For SiGe (Cm) we ask which share of Ge replaced by Sn gives a formation energy of 0.1083 eV/atom within 0.0030 eV/atom. The answer comes from a series of PBEsol calculations carried out in Quantum ESPRESSO. Only 0, 33.3, 66.7, 83.3 and 100 % can be chosen as settings for a run.

We start at 33.3 % and obtain 0.0806 eV/atom. The value is below the target, but one run does not show the direction. So we try 66.7 %, which gives 0.0999 eV/atom. Fitting a straight line through the last two results gives about 81 %. The next run is at 83.3 %, as close as we can get, and it gives 0.1075 eV/atom. Since this lies within the tolerance, we stop here.